Which of 13 crystals of space group P-6m2 has a maximum zone-centre phonon frequency without LO shift of 312.58 cm⁻¹, within 20.00 cm⁻¹? The maximum zone-centre phonon frequency without LO shift is calculated for one candidate at a time, with PET-OMat-S in UPET 0.3.1. The table below shows the mean nearest-neighbour distance for each candidate. The values come from earlier calculations.

```
candidate   mean nearest-neighbour distance (Å)
Zr4ZnAlC2                                  2.48
Co5Ru3                                     2.52
Sc2Ni2I3N3                                 2.30
GdYN2                                      2.34
HfTi3AlN3                                  2.22
Cu6TeC                                     2.19
Cd2AsBr                                    2.90
TiNb2CN2                                   2.22
CrMo3N4                                    2.11
ZrVC2                                      2.14
InCd3As2P                                  2.69
TaNbGa2N4                                  2.15
V2CN                                       1.98
```

Earlier results for crystals of space group P-6m2 show a trend. Those with a larger mean nearest-neighbour distance mostly have a lower maximum zone-centre phonon frequency without LO shift. We use this to guide the choice.

1. First, CrMo3N4 is calculated. The result is 598.52 cm⁻¹.
2. The value exceeds the target. Zr4ZnAlC2, whose mean nearest-neighbour distance is larger at 2.48 Å, is calculated next. It gives 557.12 cm⁻¹.
3. The result is above the target. The next choice is Cd2AsBr, with a larger mean nearest-neighbour distance of 2.90 Å. It gives 135.65 cm⁻¹.
4. Joining the last two results by a straight line points to a mean nearest-neighbour distance near 2.72 Å. InCd3As2P is nearest among those left, with 2.69 Å, and gives 302.31 cm⁻¹.

This is the crystal we were looking for. No more candidates are needed.